## Finding the pressure that gives MoP (WC type) a chosen electron mean free path at 300 K

The aim is to find the pressure at which MoP (WC type) has an electron mean free path at 300 K of 10.65 nm, to within 0.04 nm. Each trial setting is calculated with r2SCAN using the unnamed plane-wave code. Runs are available at 0, 2, 4 and 6 GPa and at no other settings.

A first calculation at 6 GPa returns 11.53 nm. With the first run at a limit of the range and its value too high, the remaining choices all lie on one side. The run at 2 GPa yields 10.95 nm.

A straight line through the last two runs reaches the target at about -0.1 GPa. The nearest available setting is 0 GPa, which gives 10.65 nm. With this result inside the tolerance, we stop after three runs.